Matching a wanted elastic constant C11 among crystals of three elements

Among 12 crystals of three elements, we seek one whose elastic constant C11 is 119 GPa, within 8 GPa. Calculations with PBE in VASP check the candidates one at a time. Earlier calculations supply one number per candidate: its mean nearest-neighbour distance. The table gives these numbers.

| candidate | mean nearest-neighbour distance (Å) |
|---|---|
| PdPtSi (P-62m) | 2.4583 |
| LiAlC (P6_3/mmc) | 2.1957 |
| Pb2TeSe (R-3m) | 3.1562 |
| Sr3Se2S (P-6m2) | 3.1000 |
| NiPdBi2 (P-3m1) | 2.7634 |
| GaAlSb2 (P-4m2) | 2.6946 |
| SrMg2P2 (P-3m1) | 2.7151 |
| RbAu3O2 (P-3m1) | 2.3408 |
| ScAlP2 (P3m1) | 2.4301 |
| CdPb2S3 (P-3m1) | 2.8870 |
| YAgS2 (R-3m) | 2.7699 |
| MgSiO3 (R-3) | 1.8295 |

A rule of thumb guides the next pick. In earlier results for crystals of three elements, those with a larger mean nearest-neighbour distance mostly have a lower elastic constant C11. For Pb2TeSe, the first candidate, the elastic constant C11 is 75 GPa. That falls short. Next is Sr3Se2S, whose mean nearest-neighbour distance is smaller at 3.1000 Å. The calculation yields 74 GPa. Against expectation, Sr3Se2S moved the value away from the target. The mean nearest-neighbour distance is only part of the story. We keep looking. To bring the value up, we need a smaller mean nearest-neighbour distance. CdPb2S3 has 2.8870 Å and gives 85 GPa. Fitting a straight line to the last two results gives a mean nearest-neighbour distance of about 2.2286 Å. So LiAlC is next, at 2.1957 Å. Its result is 263 GPa. A straight line through the last two results puts the target at a mean nearest-neighbour distance of about 2.7550 Å. Of the crystals left, NiPdBi2 comes closest, at 2.7634 Å. It gives 123 GPa. So the search has found its crystal. It took five runs.